# Screening crystals of space group Pm-3m for a target longitudinal speed of sound

Which of 14 crystals of space group Pm-3m has a longitudinal speed of sound of 5.239 km/s, within 0.200 km/s? The candidates are calculated one by one with LDA in SIESTA. The following table gives the mean atomic mass of every candidate, which is known in advance.

| candidate | mean atomic mass (u) |
|---|---|
| BaMg3O4 | 34 |
| Ca3SnTe4 | 94 |
| Hf3AlC | 115 |
| CaSn3Te4 | 113 |
| Ba3MgO4 | 63 |
| SrPb3S4 | 105 |
| Cd4S3O | 70 |
| Sc3InN4 | 38 |
| Pb4TeSe3 | 149 |
| Sc3AlN | 35 |
| Na4H3I | 28 |
| Ge | 73 |
| Mg8Si3Ge | 29 |
| Na4H3Cl | 16 |

In earlier results for crystals of space group Pm-3m, the mean atomic mass and the longitudinal speed of sound mostly move in opposite directions: a higher mean atomic mass goes with a lower longitudinal speed of sound. This is used to select candidates.

The first candidate is SrPb3S4, whose longitudinal speed of sound comes out as 4.036 km/s. Since the value is too low, a candidate with a lower mean atomic mass follows, namely Ge with 73 u. The calculation gives 4.212 km/s. This is too low, so a crystal with a lower mean atomic mass is taken next: Sc3InN4, whose mean atomic mass is 38 u. It gives 8.626 km/s. A straight line through the last two results puts the target at a mean atomic mass of about 65 u. Ba3MgO4 comes nearest among those left, at 63 u. It gives 5.257 km/s. This crystal is therefore the one sought, and the search ends.